Can one of 16 films that contain tungsten reach a density of states near the Fermi level of 1.322 states/eV per atom? A match within 0.030 states/eV per atom counts. We test candidates one after another with PBEsol, run in VASP.

Earlier calculations supply one number per candidate: its mean nearest-neighbour distance. The table gives these numbers.

| candidate | crystal structure | film | mean nearest-neighbour distance (Å) |
|---|---|---|---|
| Nb2WMo2(100) | C2/m | 13.0 Å | 2.657 |
| WMoB2(100) | I-4m2 | 4.7 Å | 2.027 |
| TaW(010) | Cmmm | 9.1 Å | 2.722 |
| WMoN2(11-20) | P-6m2 | 8.5 Å | 2.105 |
| WMo4(010) | Fmmm | 8.9 Å | 2.650 |
| RuWO4(100) | Cmmm | 10.2 Å | 1.921 |
| W2Mo(001) | I4/mmm | 18.9 Å | 2.686 |
| W2Mo3(100) | C2/m | 10.5 Å | 2.649 |
| In3W(111) | – | 9 Å, W at the surface | 2.818 |
| WP(100) | I4_1md | 4.8 Å | 2.389 |
| TiV2W(110) | Heusler | 4.3 Å | 2.469 |
| NbWSi4(001) | I4_1/amd | 16.0 Å | 2.573 |
| WSi2(110) | I4/mmm | 11.3 Å | 2.536 |
| ReWMo(110) | – | 9 Å, Re at the surface | 2.616 |
| WMoSi2Ge2(110) | C2/m | 6.0 Å | 2.555 |
| TiWN2(10-10) | P-3m1 | 4.9 Å | 2.038 |

Among films that contain tungsten, a larger mean nearest-neighbour distance mostly goes with a higher density of states near the Fermi level, according to earlier results. The search uses this to pick the next candidate.

1. The search begins with TaW(010). The calculation gives 0.773 states/eV per atom.
2. That is too low. So the next crystal should have a larger mean nearest-neighbour distance. We pick In3W(111), with 2.818 Å. It gives 1.328 states/eV per atom.

So the search has found its crystal. It took two runs.